**Biaxial strain in the (0001) plane and the density of Ga2PN (P3m1)**

Calculations with MACE-MPA-0 in MACE 0.3.16 show at which biaxial strain in the (0001) plane the density of Ga2PN (P3m1) comes to 4.820 g/cm³, within 0.005 g/cm³. We can compute results at -1.5, -1, -0.5 and 0 %, and at no other setting.

The first run, at −1.5 %, gives 4.858 g/cm³. The value so far is too high. It is known that stretching a crystal usually lowers its density. The next run therefore used −0.5 % and gave 4.789 g/cm³. The last two runs define a straight line. It meets the target near −0.95 %. The nearest setting we can use is −1 %, which gives 4.823 g/cm³. The run at −1 % gives 4.823 g/cm³, close enough to 4.820 g/cm³. In total, three runs were needed.

The table shows the full set of runs in their original order.

| strain (%) | density (g/cm³) |
|---|---|
| −1.5 | 4.858 |
| −0.5 | 4.789 |
| −1 | 4.823 |